## Which of the crystals of space group Cmmm that contain tungsten has the wanted bulk modulus

The aim is to find, among 10 crystals of space group Cmmm that contain tungsten, one whose bulk modulus is 262.17 GPa within 4.00 GPa. Candidates are done one at a time, with EAM in LAMMPS. Earlier calculations give the volume per atom for each candidate. They are listed below.

```
candidate  volume per atom (Å³)
ZrW                       18.54
TaW5                      16.14
TaW3                      16.29
TaW4Mo3                   16.03
Ti3TaW4                   16.76
WMo                       15.84
TaW                       16.77
TaW7                      16.07
ZrTiW12                   16.27
CoW7                      15.57
```

Among crystals of space group Cmmm that contain tungsten, those with a larger volume per atom mostly have a lower bulk modulus. Earlier results show this. The search uses it.

Ti3TaW4 goes first and gives 188.60 GPa. The value is too low. So the next pick is CoW7, whose volume per atom is smaller, at 15.57 Å³. It gives 263.57 GPa. This crystal matches the target. The search ends after two runs.